# Tuning the mean nearest-neighbour distance of CuBSe2 (I-42d) by biaxial strain in the (100) plane

At which biaxial strain in the (100) plane does the mean nearest-neighbour distance of CuBSe2 (I-42d) come to 2.151 Å, to within 0.002 Å? This question is addressed through r2SCAN calculations carried out in the unnamed code. Runs are possible at -4.5, -3, -1.5 and 0 % and at no other settings.

The initial run was made at 0 % and produced 2.162 Å. It is established that stretching a crystal usually moves its atoms apart. Given that the value so far is too high, the next setting to examine is -1.5 %, and its result is 2.150 Å. The search is therefore complete, having required two runs in total.